**Matching a set density within crystals of three elements**

Among 11 crystals of three elements, the search looks for a density of 3.704 g/cm³, within 0.300 g/cm³. Each candidate receives its own calculation with WC in SIESTA 5.4.2.

Each candidate comes with a known mean atomic mass, given below.

```
candidate  structure  mean atomic mass (u)
NaAlSi        P4/nmm                 26.02
TaNbN2         P-3m1                 75.47
LiTa2Au         Pmmm                141.45
Lu2Ga3In3       Pmm2                112.95
HfSnO4          Cmmm                 60.20
Co3SnC         Pm-3m                 61.50
KYS2            R-3m                 48.03
Y2AuO4        I4/mmm                 62.68
ScZn3C2       P6/mmm                 44.19
Cu2SeS          P3m1                 59.53
ZnGeN2         I-42d                 41.51
```

The search relies on a trend from earlier results for crystals of three elements: where the mean atomic mass is higher, the density is mostly higher as well.

HfSnO4 comes first and gives 7.986 g/cm³.

The value is too high, so NaAlSi, with a lower mean atomic mass of 26.02 u, comes next and gives 2.088 g/cm³.

By a linear estimate, the target corresponds to a mean atomic mass of about 35.39 u. Of the candidates left, ZnGeN2 with 41.51 u comes closest and returns 6.019 g/cm³.

After three runs, the search stops with no crystal found. The results and the guiding rule give the wanted crystal a mean atomic mass between 26.02 u and 41.51 u, yet none of the untried candidates lies there. NaAlSi comes closest, with 2.088 g/cm³.